# Share of Cd replaced by Al as a handle on the lattice parameter c of CdTe (wurtzite)

Here's a search for the share of Cd replaced by Al at which CdTe (wurtzite) has a lattice parameter c of 7.36 Å (tolerance 0.02 Å). All runs are WC, done in SIESTA. We can only run at 0, 5.56, 12.5 and 25 %, which means the closest match among those is the best we can report.

The first run, at 0 %, gives 7.52 Å.

That first value was too high, and because it came from the setting at the edge of the range, there's just one direction left to try. 5.56 % came next and gave 7.45 Å.

Drawing a straight line through the last two results puts the target at roughly 12.7 %. The closest available setting, 12.5 %, gives 7.35 Å.

That's within the tolerance, so the search is done.